We want the strain along [100] under uniaxial stress at which SiGeSn2O8 (Pmmm) has a minimum direct gap of 1.791 eV, give or take 0.005 eV. The runs below use r2SCAN in VASP 6.6.1. You can't pick an arbitrary value here. Runs are possible only at -0.5, 0, +0.5 and +1 %.

The first run, at 0 %, gives 1.851 eV. Too high, but a single run doesn't show the trend. A second run at -0.5 % gives 1.882 eV. From the last two results, a straight line hits the target at roughly +0.97 %. The nearest setting, +1 %, gives 1.790 eV. That is within the tolerance, so the search stops here.

To keep things easy to follow, all runs are collected below in the order they were done.

| strain (%) | minimum direct gap (eV) |
|---|---|
| 0 | 1.851 |
| -0.5 | 1.882 |
| 1 | 1.790 |